Which of the films that contain tellurium has the desired minimum direct gap

The aim of this search is to find which of 11 films that contain tellurium has a minimum direct gap of 1.660 eV, within 0.040 eV. The minimum direct gap is calculated with PBE in Quantum ESPRESSO 7.5 for one candidate at a time.

The mean nearest-neighbour distance of each candidate, known from earlier calculations, is listed in the table below.

```json
[
  {"candidate": "SnTe(001)", "crystal structure": "rock salt", "film": "9.6 Å", "mean nearest-neighbour distance (Å)": 3.099},
  {"candidate": "CdHgTeS(11-20)", "crystal structure": "–", "film": "8 Å, Te at the surface", "mean nearest-neighbour distance (Å)": 2.578},
  {"candidate": "Cd2HgTe2Se(100)", "crystal structure": "I-4m2", "film": "4.6 Å", "mean nearest-neighbour distance (Å)": 2.708},
  {"candidate": "Cd5Te3S2(110)", "crystal structure": "–", "film": "12 Å, S at the surface", "mean nearest-neighbour distance (Å)": 2.684},
  {"candidate": "RbCuTe(100)", "crystal structure": "P4/nmm", "film": "11.8 Å", "mean nearest-neighbour distance (Å)": 2.885},
  {"candidate": "Pb2TeS(11-20)", "crystal structure": "R-3m", "film": "8.9 Å", "mean nearest-neighbour distance (Å)": 2.841},
  {"candidate": "ZnCdTe2(11-20)", "crystal structure": "R3m", "film": "6.8 Å", "mean nearest-neighbour distance (Å)": 2.689},
  {"candidate": "SrTe(110)", "crystal structure": "rock salt", "film": "11.9 Å", "mean nearest-neighbour distance (Å)": 3.286},
  {"candidate": "Si5Te2S8(110)", "crystal structure": "–", "film": "10 Å, Te at the surface", "mean nearest-neighbour distance (Å)": 2.169},
  {"candidate": "TeO2(010)", "crystal structure": "P2_12_12_1", "film": "5.1 Å", "mean nearest-neighbour distance (Å)": 1.874},
  {"candidate": "CdTe(110)", "crystal structure": "zinc blende", "film": "9.3 Å", "mean nearest-neighbour distance (Å)": 2.818}
]
```

Earlier results suggest a useful rule for films that contain tellurium: where the mean nearest-neighbour distance is larger, the minimum direct gap is mostly smaller. The search followed this rule in choosing candidates.

As a starting point, SrTe(110) is calculated, giving a minimum direct gap of 1.428 eV. With the result too low, SnTe(001) is chosen next for its smaller mean nearest-neighbour distance of 3.099 Å. It gives 0.309 eV. With SnTe(001), the result moved in the direction opposite to the one suggested by the mean nearest-neighbour distance. The rule of thumb is thus only approximate, and the search proceeds. With the result too low, CdHgTeS(11-20) is chosen next for its smaller mean nearest-neighbour distance of 2.578 Å. It gives 0.715 eV. As this is below the target, the next candidate is Si5Te2S8(110), whose mean nearest-neighbour distance of 2.169 Å is smaller. Its calculation yields 1.686 eV. The result agrees with the target of 1.660 eV within the tolerance, and the search among the crystals ends here.